Searching crystals that contain phosphorus for a target Debye temperature

Among 13 crystals that contain phosphorus, I want one whose Debye temperature is 779.9 K, within 20.0 K. I run PET-OMAD-S in UPET, one candidate after another.

Each candidate's volume per atom, taken from earlier calculations, is shown below.

| candidate | structure | volume per atom (Å³) |
|---|---|---|
| AlP | wurtzite | 20.48 |
| Ga2In4Sb3P3 | P3m1 | 27.81 |
| La2AsP | P4/mmm | 28.07 |
| Mg2Be4PN3 | Cm | 9.51 |
| GaB2PN2 | P3m1 | 9.67 |
| In4SbAs2P | I-42m | 28.92 |
| In4Sb3P | Pmm2 | 32.01 |
| K4Mg4Sb3P | I4mm | 29.61 |
| Ga7SbAs5P | R3m | 23.09 |
| Al6GaBP8 | P-42m | 19.14 |
| Ga3As2P | P3m1 | 21.81 |
| YRu2P2 | I4/mmm | 15.23 |
| Al6As5P | P3m1 | 22.47 |

I rely on a trend seen in earlier results for crystals that contain phosphorus: a larger volume per atom usually means a lower Debye temperature. The first calculation, for YRu2P2, gives 485.6 K. Below target. The next choice is Mg2Be4PN3, with a smaller volume per atom of 9.51 Å³, giving 852.8 K. The last two results, joined by a straight line, point to a volume per atom of about 10.65 Å³. I pick GaB2PN2, at 9.67 Å³, and get 790.5 K. GaB2PN2 meets the target with 790.5 K.